# Ti5Te4 (I4/m): the pressure required for a given lattice parameter c

The question was at which pressure the lattice parameter c of Ti5Te4 (I4/m) reaches 3.649 Å, within 0.001 Å. It was answered by calculations with PET-OMAD-S in UPET. Calculations are restricted to the settings 0, 0.5, 1 and 1.5 GPa, and no others can be run.

A first run was made at 0 GPa and gave 3.656 Å.

So far the value is too high. The next setting, 0.5 GPa, was picked on the side indicated by the fact that pressure usually shortens the lattice parameters, and it gave 3.649 Å.

The target of 3.649 Å is met within the tolerance, so no further runs were needed.